### Biaxial strain in the (001) plane and the volume per atom of AlP (zinc blende)

At which biaxial strain in the (001) plane does the volume per atom of AlP (zinc blende) come to 20.87 Å³, within 0.02 Å³? The question is addressed by calculations with PBE, carried out in ABINIT. Calculations are available only at 0, +0.75, +1.5 and +2.25 %, so the question can be answered only for these settings.

A first calculation is made at +0.75 % and gives 21.03 Å³.

Given that stretching a crystal usually gives it more volume, and that the present value is too high, the setting 0 % follows. Its result is 20.87 Å³.

That value is acceptable, and the search is complete.